Calculations with PBE, done in VASP, are used to find the thickness of a film with (11-20) faces at which the ionisation energy of Al3GaAs3P (R3m) comes to 5.338 eV, within a tolerance of 0.005 eV. For reference, the available settings are 4, 6, 8 and 10 Å, and no others.

Starting at 6 Å, the calculation gives 5.352 eV. Since the result is too high and the direction is not yet known, the next run is at 10 Å. It yields 5.287 eV.

Between 6 Å and 10 Å the value passes the target, so 8 Å is tried next and gives 5.340 eV. The result meets the target within the tolerance, which ends the search after three runs.